Sought is the share of Si replaced by Sn that brings the formation energy of Si2GeN4 (R3m) to 0.11 eV/atom, to within 0.03 eV/atom, as calculated with PET-OMat-S in UPET. Only the following settings are available: 0, 25, 50, 75 and 100 %.

At 100 %, the first run gives 0.17 eV/atom. At the outermost setting the value was already too high. The remaining settings therefore all lie on one side, and 75 % comes next, giving 0.02 eV/atom. Conclusion: no setting meets the target. 75 % and 100 % are neighbours, and the target of 0.11 eV/atom falls between their results without either coming within the tolerance. Closest is 100 % at 0.17 eV/atom, and linear interpolation puts the target near 90 %.